### Tuning the strain normal to the plane of YSc2InN4 (Pmm2) by biaxial strain in the (001) plane

The aim of this series is to determine at which biaxial strain in the (001) plane the strain normal to the plane of YSc2InN4 (Pmm2) reaches 0.8 %, within 0.1 %. Calculations with PBEsol in VASP 6.6.1 are used to answer this. The available settings are limited to -2, -1, +1 and +2 %, and calculations at intermediate values are not possible.

The initial run was made at +2 % and produced -1.0 %. The value obtained so far is too low. Since a crystal that is stretched in a plane usually gets thinner across it, the next run was made at +1 %, which gives -0.5 %. On a straight-line estimate through the last two results, the target lies at about -1.6 %. The next run was therefore made at -2 %, the nearest possible setting, and gave 1.2 %. A straight line through the last two runs reaches the target at about -1.3 %. The nearest available setting is -1 %, which gave 0.6 %. Although the target of 0.8 % lies between the results of the neighbouring settings -2 % and -1 %, neither result is within the tolerance, and the search concludes here. The closest is -1 %, with 0.6 %. A linear estimate between the two results puts the target near -1.3 %.